This entry tracks the search for the biaxial strain in the (0001) plane that brings the volume per atom of ZrSiC2 (P3m1) to 12.785 Å³, within 0.040 Å³, using PBEsol calculations in VASP 6.6.1. The available runs cover -2, -1, 0, +1 and +2 %, and nothing in between or beyond.

The first run, at +1 %, gives 13.342 Å³. So far the result is too high. We know that stretching a crystal usually gives it more volume, so the search moves to -1 %. That run gives 12.982 Å³. Going by a straight line through the last two runs, the target should be at about -2.1 %. Running at the nearest setting, -2 %, gives 12.798 Å³. That result is within the tolerance, which ends the search.